For MgZnO2 (R-3m), the biaxial strain in the (0001) plane is varied until the density comes to 4.95 g/cm³ within 0.01 g/cm³, with each run calculated by SevenNet-l3i5 in SevenNet. The available settings are 0, +0.75, +1.5 and +2.25 %, and runs at settings in between are not possible.

The search begins at +0.75 %, which gives 5.04 g/cm³.

Our value at this stage is too high, and stretching a crystal usually lowers its density. The next setting is therefore +1.5 %, with a result of 5.00 g/cm³.

From the last two runs, a straight line puts the target at about +2.44 %. Closest to that is +2.25 %, with a result of 4.95 g/cm³.

The search is complete after three runs, since the value meets the tolerance.